## Setting the maximum zone-centre phonon frequency without LO shift of HfO2 (I4_1/amd) by biaxial strain in the (001) plane

The aim is to find the biaxial strain in the (001) plane at which HfO2 (I4_1/amd) has a maximum zone-centre phonon frequency without LO shift of 606.5 cm⁻¹ to within 3.0 cm⁻¹, using vdW-DF in SIESTA 5.4.2. We can carry out calculations at -1, -0.5, 0, +0.5 and +1 %, and at no other settings.

Starting at 0 %, we obtain 637.5 cm⁻¹.

Too high, but a single run gives no direction, so we added a run at +0.5 %. It gives 621.5 cm⁻¹.

From the last two runs, a linear estimate gives roughly +0.97 %. The run at +1 %, the closest available, yields 606.2 cm⁻¹.

Close enough to 606.5 cm⁻¹, so the search is complete.